This search finds the share of Te replaced by Se that brings the lattice parameter a of MgTe (zinc blende) to 6.4846 Å, with a tolerance of 0.0200 Å. All runs were done with PBE in SIESTA 5.4.2. Keep in mind that the calculations are available at 0, 25, 50, 75 and 100 % and at no other settings.

The first run, at 25 %, gives 6.4157 Å. Since the value is too low and one run says nothing about direction, we add a run at 0 %, which yields 6.5405 Å. Between the neighbouring settings 0 % and 25 % the result passes through the target of 6.4846 Å, but neither setting lands inside the tolerance. The best available is 0 %, giving 6.5405 Å. A straight-line estimate places the crossing near 11 %.